### Setting share of Cd replaced by Zn to reach a given Young's modulus in CdO (rock salt)

At which share of Cd replaced by Zn does CdO (rock salt) have a Young's modulus of 144.02 GPa, within 2.00 GPa? To be answered by PBE calculations in the unnamed plane-wave code. Runs are available only at 0, 25, 50, 75 and 100 %.

At 50 %: 131.72 GPa. Too low. One run does not show the direction, so a second run at 25 %: 124.85 GPa. A line through the last two results gives about 95 %. Nearest setting is 100 %, result 163.14 GPa. Since the target falls between 50 % and 100 %, the next run is at 75 %. It gives 143.18 GPa. The result is close enough to 144.02 GPa. Search ends. By interpolation, 144.02 GPa falls at roughly 76.1 %.